## Volume per atom of Al3SbAsP (P3m1) as a function of biaxial strain in the (0001) plane

Which biaxial strain in the (0001) plane brings the volume per atom of Al3SbAsP (P3m1) to 22.95 Å³, within 0.08 Å³? PBEsol calculations in ABINIT are made at several settings to find out. Runs are available only at -4.5, -3, -1.5 and 0 %.

The search starts at 0 %, which gives 23.97 Å³.

So far the value was too high. The next setting, −3 %, lies on the side indicated by the fact that stretching a crystal usually gives it more volume. Its result was 22.95 Å³.

The value is close enough to the target, so no further run is needed. The search took two runs.